The workflow calculates the band gap of 15 crystals of two elements, one at a time. It stops when a result lies within 0.2 eV of 4.3 eV. The calculations use HSE06@PBE in GPAW. r2SCAN+D3(BJ) was used for an earlier relaxation of the crystal structures. The mean atomic mass of every candidate is already known and is listed below.

```
candidate	mean atomic mass (u)
HSe (P4_12_12)	39.99
HgBr (I4/mmm)	140.25
HgI (I4/mmm)	163.75
HBr (Cmc2_1)	40.46
YCl3 (C2/m)	48.81
TeI (C2/m)	127.25
HgCl2 (Cmc2_1)	90.50
H2Se (P4_2nm)	27.00
GeBr4 (P2_1/c)	78.45
HgF (I4/mmm)	109.79
AlTe (C2/m)	77.29
Bi2Se3 (Pnma)	130.97
AsI3 (R-3)	113.91
TeBr2 (rutile)	95.80
PBr3 (P6_3)	67.67
```

Among crystals of two elements, a higher mean atomic mass mostly goes with a smaller band gap. The search uses this to choose the next candidate.

The first candidate is HgCl2. Its band gap comes out as 4.0 eV. The value falls short of the target. A crystal with a lower mean atomic mass is chosen next: GeBr4, at 78.45 u. It gives 4.2 eV. The sought crystal has been found. No further candidates are checked.